Search over volume per atom for MgSe (rock salt). Goal: pressure = 0.2 GPa within 0.3 GPa. Runs: BLYP+D3(BJ), the unnamed code. Runs are available only at 18.746, 19.137, 19.528 and 20.246 Å³.

Start at 19.137 Å³. Result: 1.5 GPa.

The result is too high, and a smaller volume means a higher pressure. That points to 20.246 Å³, which was run next and gives -2.4 GPa.

From a linear fit to the last two runs, target near 19.51 Å³. Closest setting 19.528 Å³ gives 0.0 GPa.

The result is close enough to 0.2 GPa. Search ends.